At which biaxial strain in the (0001) plane does the mean nearest-neighbour distance of TiSn2S6 (P-3m1) come to 2.5254 Å, within 0.0020 Å? Runs with PBE+D3(BJ) in VASP were made to find out. No runs were possible between or beyond the listed settings, which were -2.4, -1.2, 0, +1.2 and +2.4 %.

At +2.4 %, the first run gave 2.5478 Å.

With the value so far too high, the search moved to the side indicated by the physics, because stretching a crystal usually moves its atoms apart. The run at +1.2 % gave 2.5366 Å.

A straight line through the last two runs reached the target at about 0.0 %. The nearest setting available, 0 %, gave 2.5257 Å.

That met the target of 2.5254 Å within the tolerance, so the search stopped.